### Matching a chosen density within crystals that contain tin

One at a time, 15 crystals that contain tin are calculated with PET-OMat-S in UPET until one has a density of 3.95 g/cm³, within 0.20 g/cm³.

Below are the candidates and their already known mean atomic mass.

```
candidate    structure  mean atomic mass (u)
GaSn             I-4m2                 94.22
CaSnS2            Cmmm                 55.73
Ag3Pd3Sn2         R-3m                110.04
CdCu2SnO4        P-3m1                 52.78
SnPb4Te4Se         R3m                153.69
Sn3PbSe4         Pm-3m                109.90
Na9Sn4            Cmcm                 52.44
CoSnF6           Fm-3m                 36.45
Si3Ge3SnC          R3m                 54.11
SiGe2Sn     I2_12_12_1                 73.01
Zn4SiSnO8          I-4                 38.31
SiGe4Sn5            Cm                 91.22
K2SnI6           Fm-3m                106.48
SnSiO4            Cmmm                 35.13
Cr3Fe3Sn2        P-6m2                 70.12
```

Among crystals that contain tin, a higher mean atomic mass has mostly gone with a higher density in earlier results. The search uses this as a guide, within crystals that contain tin.

The first candidate is SnPb4Te4Se, with a density of 7.52 g/cm³.

Since the value is too high, SiGe4Sn5 is chosen for its lower mean atomic mass of 91.22 u. Its result is 5.16 g/cm³.

On a linear estimate the target needs a mean atomic mass of about 59.19 u. Among the remaining candidates, CaSnS2 is closest at 55.73 u. Its result is 3.80 g/cm³.

That result meets the target of 3.95 g/cm³, and the search stops after three runs.